Target lattice parameter a of TiWGe (P-62m): search over the pressure

At which pressure does TiWGe (P-62m) reach a lattice parameter a of 6.982 Å, within 0.005 Å? This is answered with PBEsol calculations in GPAW. Only the settings 0, 3, 6 and 12 GPa are available for calculation.

Starting at 0 GPa, the result is 7.010 Å.

The last result was too high. The relevant physical fact is that pressure usually shortens the lattice parameters. Accordingly, 6 GPa was chosen next. This run gave 6.956 Å.

The last two runs, joined by a straight line, point to about 3.1 GPa. The closest available setting, 3 GPa, gives 6.982 Å.

The target is met within the tolerance. The search ends with this run.